I want to find the biaxial strain in the (11-20) plane at which Mg4Cd3Se3S4 (R3m) has a strain normal to the plane of 1.3 %, to within 0.2 %. The runs use PBEsol in VASP. Runs are possible only at the following settings: -2.4, -1.2, +1.2 and +2.4 %.

First run: at -2.4 %, the value is 2.5 %. So far the result is too high. It is known that a crystal that is stretched in a plane usually gets thinner across it. That points to +1.2 % as the next setting, and it gives -1.2 %. From the last two runs, a linear estimate gives -1.2 %. The closest setting available is -1.2 %, and it gives 1.2 %. The result is within the tolerance, so no further runs are needed. The search took three runs in total.